### Finding the biaxial strain in the (0001) plane at which Nb2Cr2SiC3 (P3m1) reaches a target volume per atom

Question: at which biaxial strain in the (0001) plane does the volume per atom of Nb2Cr2SiC3 (P3m1) reach 10.73 Å³, within 0.01 Å³? Calculations with LDA in GPAW answer it. Runs are possible only at -1, -0.5, 0, +0.5 and +1 %.

A run at 0 % opens the search with 10.64 Å³. With the value too low, the search turns to +0.5 %, because stretching a crystal usually gives it more volume. The run gives 10.69 Å³. A straight line through the last two results puts the target at roughly +0.90 %. At +1 %, the nearest setting available, the value is 10.73 Å³. The result is close enough to the target of 10.73 Å³. The search stops here.